The task is to determine the strain along [001] under uniaxial stress that brings the transverse strain of Si2GeO6 (C222) to -0.462 % within 0.040 %. All runs use PET-OMat-S in UPET. Runs are available only at the following settings: -1, -0.5, +0.5 and +1 %.

A first calculation at +0.5 % returns -0.228 %. Status: too high. Because a crystal that is stretched in one direction usually shrinks across it, the search moves to +1 %, which yields -0.442 %. The result meets the target of -0.462 % within tolerance. The search ends after two runs.